Exercise: at which share of Zr replaced by Ti does the volume per atom of Zr3HfO8 (I-42m) reach 10.006 Å³, within 0.050 Å³? We answer this with PBEsol calculations in SIESTA. Consider only 0, 33.3, 66.7 and 100 %, since runs at any other setting are not possible here.

We begin at 33.3 % and obtain 10.881 Å³. The value is above the target, and a single point gives no direction. We therefore try 66.7 %, which gives 10.559 Å³. The change was in the right direction but insufficient. Continuing to 100 % gives 10.035 Å³. The result is within the tolerance of the target value, so no further run is needed. The search took three runs.